**Screening films that contain scandium for a target minimum direct gap**

This search covers 10 films that contain scandium. We seek a minimum direct gap of 2.0 eV within 0.1 eV. Each candidate is calculated in turn with r2SCAN+rVV10 in the unnamed plane-wave code. The table lists the mean nearest-neighbour distance of each candidate, taken from earlier calculations.

```
candidate        crystal structure                   film  mean nearest-neighbour distance (Å)
YScIn2N4(11-20)                  –  7 Å, Y at the surface                                 2.10
Sc2GeTe3Se(010)               Imm2                 14.5 Å                                 2.71
ScInO3(0001)                   R-3                  9.5 Å                                 2.06
Y2ScGaN4(11-20)                R3m                  6.6 Å                                 2.08
YSc2In2N5(010)                Imm2                  6.9 Å                                 2.27
ScAl2InO6(010)              P2_1/c                 10.3 Å                                 1.84
ScAlN2(010)                 Pna2_1                 10.3 Å                                 1.90
ScInN2(110)                 P4/mmm                 11.4 Å                                 2.24
ScIn2Cu3O6(010)               C2/m                 14.8 Å                                 1.89
ScN(110)               zinc blende                  6.8 Å                                 2.03
```

The choice follows a trend from earlier results for films that contain scandium: where the mean nearest-neighbour distance is larger, the minimum direct gap is mostly smaller.

1. A first calculation, for YScIn2N4(11-20), gives 1.5 eV.
2. Below the target, the search moves to a smaller mean nearest-neighbour distance and takes ScN(110) (2.03 Å). This gives 2.0 eV.

This crystal is the one sought, and the search stops.